At which biaxial strain in the (001) plane does the minimum direct gap of ZnSe (zinc blende) reach 2.480 eV, within 0.020 eV? I answer this with PBEsol0 calculations in PySCF. All calculations start from structures relaxed with another method, PBEsol. I can only run the calculations at 0, +1.2, +2.4 and +3.6 %, so the answer must be picked from these settings.

I start at 0 % and get 2.707 eV.

Too high on the first run, at a setting that cannot be pushed further: so the remaining candidates all lie on one side. The next run uses +2.4 % and gives 2.487 eV.

The target is met at +2.4 % with 2.487 eV, and I stop after two runs.